# Screening of crystals of three elements by shear modulus

Sought: a crystal among 10 crystals of three elements whose shear modulus is 12.5 GPa, within 3.0 GPa. The shear modulus is obtained with MACE-MPA-0 in MACE, for one candidate at a time. The mean nearest-neighbour distance of each candidate, known from earlier calculations, is listed in the following table.

\begin{tabular}{lrr}
\hline
candidate & structure & mean nearest-neighbour distance (Å) \\
\hline
Al6Co5Pd & C2/m & 2.466 \\
Mg3ZnO4 & P4/mmm & 2.128 \\
TaRuO4 & P2\_1/c & 2.032 \\
TiTaSi2 & Cmmm & 2.584 \\
NbAlO4 & P2\_1/c & 1.906 \\
Al2AsP & R3m & 2.403 \\
LiAg2Sn & P4\_2/mmc & 2.818 \\
Ge5Sn4Pb & R3m & 2.632 \\
Al2CoPd6 & Cm & 2.591 \\
Ba3CdO4 & Pm-3m & 2.717 \\
\hline
\end{tabular}

For crystals of three elements, earlier results indicate that the shear modulus mostly falls as the mean nearest-neighbour distance rises. Candidates were therefore chosen on this basis. The first candidate is Al2CoPd6, and its shear modulus comes out as 45.6 GPa. Since the value is too high, a candidate with a larger mean nearest-neighbour distance is chosen. Ba3CdO4 (2.717 Å) gives 35.2 GPa. With the result too high, LiAg2Sn is taken next, as its mean nearest-neighbour distance of 2.818 Å is larger. It gives 13.9 GPa. The target 12.5 GPa is thereby met, so this crystal was taken as the one looked for.